## A screen of crystals that contain zinc by minimum direct gap

Which of 12 crystals that contain zinc has a minimum direct gap of 0.62 eV, within 0.07 eV? The minimum direct gap was calculated for one candidate at a time with WC in Quantum ESPRESSO. The crystal structures used here had previously been relaxed with r2SCAN. The known mean atomic masses of the candidates are as follows.

| candidate | structure | mean atomic mass (u) |
|---|---|---|
| ZnSe | wurtzite | 72.2 |
| ZnO | P6_3mc | 40.7 |
| Zn2SeS | R3m | 60.4 |
| ZnCd2WN4 | Pc | 66.3 |
| ZnGeO3 | R-3 | 37.2 |
| K2Zn6O7 | P4_2/mnm | 38.8 |
| ZnCd5Se3S3 | P3m1 | 80.0 |
| ZnCdTe2 | P3m1 | 108.2 |
| MgZn5O6 | C222 | 37.3 |
| Zn2Cd2SeS3 | R3m | 66.3 |
| V2ZnO6 | C2/m | 29.3 |
| Zn5Te4Se | I-4m2 | 91.6 |

The selection is guided by earlier results for crystals that contain zinc: in these, a higher mean atomic mass mostly goes with a smaller minimum direct gap.

A first calculation on ZnSe yields 1.15 eV. The next candidate is Zn5Te4Se, selected for its higher mean atomic mass of 91.6 u, since the previous value was too high. Its result is 1.00 eV. To lower the result, a candidate with a higher mean atomic mass is needed. ZnCdTe2, at 108.2 u, gives 0.60 eV. This is the crystal that was looked for, and the search concludes after three runs.